## AlAs (wurtzite): mean nearest-neighbour distance controlled by biaxial strain in the (10-10) plane

Which biaxial strain in the (10-10) plane gives AlAs (wurtzite) a mean nearest-neighbour distance of 2.4316 Å, to within 0.0010 Å? SevenNet-l3i5+D3(BJ) runs in SevenNet settle this. The accessible settings are limited to -3, -2, -1 and 0 %.

Starting at 0 %, the result is 2.4498 Å. -2 % is chosen next, because the value is too high and stretching a crystal usually moves its atoms apart. It gives 2.4322 Å. The result is close enough to 2.4316 Å, and the search is complete after two runs.